**Finding the pressure that gives Si5Ge2C3 (Imm2) the wanted mean nearest-neighbour distance**

I want to know at which pressure the mean nearest-neighbour distance of Si5Ge2C3 (Imm2) comes to 2.0231 Å, within 0.0010 Å. To find out, I run PET-MAD-S 1.6 calculations in UPET. For this question, I am limited to 0, 1.5, 3 and 6 GPa.

I start with a run at 0 GPa and obtain 2.0372 Å. My result is too high at this point. Since pressure usually brings the atoms closer together, the next setting should be 1.5 GPa. It gives 2.0297 Å. Fitting a straight line through the two latest runs, I estimate 2.8 GPa. At 3 GPa, the closest setting available, the value is 2.0227 Å. That meets the tolerance, and the search is complete.